Tuning the mean nearest-neighbour distance of NbNi3 (I4/mmm) by biaxial strain in the (001) plane

To find the biaxial strain in the (001) plane at which the mean nearest-neighbour distance of NbNi3 (I4/mmm) comes to 2.518 Å within 0.004 Å, we ran r2SCAN calculations in VASP 6.6.1. Only the settings -1.5, -0.75, 0, +0.75 and +1.5 % were available for the runs.

The first run, at 0 %, gave 2.549 Å. Because stretching a crystal usually moves its atoms apart and the last result was too high, the next setting followed directly: -0.75 %. Its run gave 2.530 Å. Drawing a straight line through the last two results put the target near -1.22 %. The closest setting we could use was -1.5 %. It gave 2.511 Å. Results for -1.5 % and -0.75 %, two neighbouring settings, enclosed the target of 2.518 Å. Both lay outside the tolerance, so the search stopped without a match. Of the two, -1.5 % was closer with 2.511 Å, and a linear estimate put the target at about -1.22 %.